# Reaching a chosen band gap in Zn2Al3InO8 (Cm) by adjusting the share of Al replaced by Ga

The target is a band gap of 1.493 eV (within 0.050 eV) for Zn2Al3InO8 (Cm). Calculations with PBE in VASP locate the required share of Al replaced by Ga. Runs are available at 0, 33.3, 66.7 and 100 % and at no intermediate values.

A first calculation at 100 % returns 1.102 eV. An initial calculation at the limit of the range gave a value below the target. Only settings in one direction are therefore left, and 33.3 % follows with 1.760 eV. Linear estimation from the last two points suggests about 60 %, so 66.7 % is run next, yielding 1.466 eV. This value is within the tolerance, and the search stops here after three runs.